The question was what biaxial strain in the (010) plane brings the minimum optical phonon frequency of TaNbP2 (Imm2) to 169.30 cm⁻¹, give or take 0.80 cm⁻¹. I searched for the answer with r2SCAN in VASP 6.6.1. Runs are possible only at -2.4, -1.2, 0, +1.2 and +2.4 %.

At 0 %, the first result was 160.93 cm⁻¹. That is too low, and from one run I couldn't tell which way to go, so I tried +1.2 % next. It gave 156.79 cm⁻¹. Following a straight line through the last two results, I expected the target near −2.4 %. So I tried −2.4 %, the nearest setting, and got 169.19 cm⁻¹. That falls within the tolerance, so I did not need further runs. It took three runs in all.